**Finding the biaxial strain in its plane that gives BiSbTe3 (single layer) a target band gap**

For BiSbTe3 (single layer), the biaxial strain in its plane is changed until the band gap comes to 0.72 eV, within 0.01 eV. Method: LDA (VWN). Program: FLEUR MaX-R8.1. Geometries were not relaxed here. They were taken from a relaxation with PBEsol. Runs are available only at -1, -0.5, 0, +0.5 and +1 %.

First run: -0.5 %, giving 0.76 eV. This is above the target. To find the direction, a second run is made at 0 %. It gives 0.72 eV. That is close enough to 0.72 eV. Search done after two runs.